Minimum direct gap of RbKAu2O4 (Amm2) as a function of biaxial strain in the (001) plane: locating a target value

The question addressed here is which biaxial strain in the (001) plane gives RbKAu2O4 (Amm2) a minimum direct gap of 2.249 eV, to within 0.007 eV. Runs are carried out with r2SCAN in VASP. The crystal structures were relaxed beforehand with PBEsol, a different method from the one used for the values here. The available runs are restricted to -3, -2, -1 and 0 %.

The first run, at 0 %, gives 2.195 eV. The first run was made at one end of the range of settings, and its value came out too low. Only settings on one side of it therefore remain, so −2 % was run next, giving 2.301 eV. Fitting a straight line to the last two results puts the target at roughly −1.0 %. The closest setting that can be used is −1 %, and it gives 2.253 eV. The target is reached to within tolerance, and the search ends.

The table below gives each of the runs described above, in the order in which they were completed.

```
strain (%)  minimum direct gap (eV)
0                             2.195
−2                            2.301
−1                            2.253
```